Which of the films with (11-20) faces has the desired ionisation energy?

The aim was to find, among 11 films with (11-20) faces, a crystal whose ionisation energy is 4.99 eV to within 0.04 eV. Each candidate was calculated separately using LDA in CP2K 2026.2. The geometries used here come from an earlier relaxation with PBEsol.

The band gap of each candidate is known from earlier calculations and is listed below.

| candidate | crystal structure | film | band gap (eV) |
|---|---|---|---|
| AlGa2As3(11-20) | P3m1 | 6.0 Å | 0.208 |
| MgTe(11-20) | wurtzite | 6.8 Å | 2.574 |
| InCuO2(11-20) | P6_3/mmc | 5.0 Å | 0.256 |
| GaInSbP(11-20) | P3m1 | 4.2 Å | 1.562 |
| Al2Ga2InAs5(11-20) | R3m | 8.1 Å | 1.022 |
| Ga2InSbAs2(11-20) | P3m1 | 4.2 Å | 1.280 |
| CdHg2S3(11-20) | P3m1 | 8.3 Å | 0.949 |
| Ga2In3As2P3(11-20) | R3m | 4.1 Å | 1.628 |
| AlGaAsN(11-20) | P3m1 | 5.3 Å | 0.790 |
| PbSbAsO6(11-20) | P312 | 7.7 Å | 2.352 |
| SnC(11-20) | P3m1 | 3.5 Å | 0.247 |

Among films with (11-20) faces, a larger band gap has generally gone together with a higher ionisation energy in earlier results. The selection here is guided accordingly.

The calculation for Al2Ga2InAs5(11-20), the first candidate, gives 5.17 eV.

Since the result is above the target, I chose a crystal with a smaller band gap, namely AlGaAsN(11-20) (0.790 eV), which gave 5.12 eV.

The value is too high. Moving to a smaller band gap, the next candidate was SnC(11-20), with 0.247 eV, and it gave 4.40 eV.

Since the result is below the target, I chose a crystal with a larger band gap, namely InCuO2(11-20) (0.256 eV), which gave 5.00 eV.

The result agrees with 4.99 eV, which identifies this crystal as the one sought.